The target was a maximum zone-centre phonon frequency without LO shift of 298.9 cm⁻¹, within 20.0 cm⁻¹. The candidates were 12 crystals that contain silicon. I calculated one at a time, with PBEsol in GPAW 26.7.0.

Below is what earlier calculations give for the mean nearest-neighbour distance of each candidate.

| candidate | structure | mean nearest-neighbour distance (Å) |
|---|---|---|
| ZnSiO3 | R32 | 1.842 |
| TiTaSi2Ge2 | F222 | 2.572 |
| Si5PbC6 | P31m | 1.914 |
| TiVSi2 | P4/mmm | 2.469 |
| Ca2Si | Pnma | 3.003 |
| MoSiGe | C2/m | 2.604 |
| TiSiO4 | P6_3mc | 1.662 |
| Si5C3 | P-43m | 1.989 |
| FeSi2 | P4/mmm | 2.340 |
| SiGe | Cm | 2.383 |
| LuRu2Si2 | I4/mmm | 2.507 |
| Si9Ge | I-4 | 2.360 |

Among crystals that contain silicon, a larger mean nearest-neighbour distance mostly goes with a lower maximum zone-centre phonon frequency without LO shift. That guides the choice here. Si9Ge came first, with a result of 502.5 cm⁻¹. The result was above the target. So I went to a larger mean nearest-neighbour distance and chose MoSiGe (2.604 Å). That gave 396.4 cm⁻¹. Too high. Next was Ca2Si, with a larger mean nearest-neighbour distance of 3.003 Å. The result was 263.6 cm⁻¹. I stopped the search after three runs. We were aiming at 298.9 cm⁻¹, and the crystal did not turn up. From the results and the search rule, its mean nearest-neighbour distance should be between 2.604 Å and 3.003 Å. There is no untried candidate in that range. The nearest result was for Ca2Si, at 263.6 cm⁻¹.